Finding the share of Se replaced by Te that gives InAgSe2 (R-3m) a desired density

Calculations with r2SCAN in the unnamed plane-wave code are used to determine the share of Se replaced by Te at which InAgSe2 (R-3m) reaches a density of 7.03 g/cm³, allowing a deviation of 0.01 g/cm³. Calculations are available only at 0, 16.7, 50, 83.3 and 100 %, so the answer can be given only in terms of these settings.

The search begins at 83.3 %, where the calculation yields 7.24 g/cm³. With the value too high and only one point available, it is unclear which way the setting should move, so a further run is made at 50 %, where the result is 7.11 g/cm³. From a straight line through the last two results, the target should be reached at about 30 %, and the run at the nearest available setting, 16.7 %, yields 7.03 g/cm³. Since this agrees with the target of 7.03 g/cm³ within the tolerance, no further runs are needed.